Which of the crystals of space group I-4 meets a target lattice parameter a

Among 14 crystals of space group I-4, which one reaches a lattice parameter a of 5.610 Å, within 0.050 Å? Calculations with SCAN in VASP 6.6.1 go through them one at a time.

The mean atomic mass of each candidate is already known and is listed below.

<table>
<tr><th>candidate</th><th>mean atomic mass (u)</th></tr>
<tr><td>MgCdGe2As4</td><td>73</td></tr>
<tr><td>WMoPb2O8</td><td>69</td></tr>
<tr><td>BeSO4</td><td>18</td></tr>
<tr><td>GaInHgTe4</td><td>128</td></tr>
<tr><td>YGa2InN4</td><td>50</td></tr>
<tr><td>BaSrZrSnO6</td><td>53</td></tr>
<tr><td>AlGaCuAgTe4</td><td>97</td></tr>
<tr><td>Sc2CdS4</td><td>47</td></tr>
<tr><td>Al2CdS4</td><td>42</td></tr>
<tr><td>NaGa2AgTe4</td><td>98</td></tr>
<tr><td>BaWMoPbO8</td><td>63</td></tr>
<tr><td>Y2AlGaN4</td><td>41</td></tr>
<tr><td>AlGaIn2N4</td><td>48</td></tr>
<tr><td>AlPSe4</td><td>62</td></tr>
</table>

Previous results for crystals of space group I-4 point to a simple pattern. Where the mean atomic mass is higher, the lattice parameter a is mostly larger as well, and the search follows that.

1. Candidate one is Sc2CdS4, and it gives 5.678 Å.
2. Too high, so the next pick has a lower mean atomic mass. That is Al2CdS4, at 42 u, and it comes out at 5.578 Å.

This is the crystal we were looking for, found after two runs.